**Data on AlGa3P4 (Pmm2): minimum direct gap versus strain along [001] under uniaxial stress**

The search described below seeks the strain along [001] under uniaxial stress at which AlGa3P4 (Pmm2) has a minimum direct gap of 2.03 eV, within 0.02 eV, with every run done with HSE06@PBE in GPAW. The calculations start from structures that had already been relaxed with PBE. Runs are available at -3, -2, -1 and 0 % and at no other settings, which means the setting in question can only be one of these.

The search begins at 0 %, where the result is 2.35 eV.
With the first run placed at an extreme setting and its result too high, the remaining choices all lay on one side of it. The search therefore continued with -2 %, and the result there was 2.13 eV.
A straight line through the last two runs reaches the target at about -2.9 %, so the nearest available setting, -3 %, is taken next and gives 2.03 eV.
This satisfies the tolerance, and the search is complete.

Taken together, the runs described above are summarized below in the order of their execution.

```
strain (%)  minimum direct gap (eV)
0                              2.35
-2                             2.13
-3                             2.03
```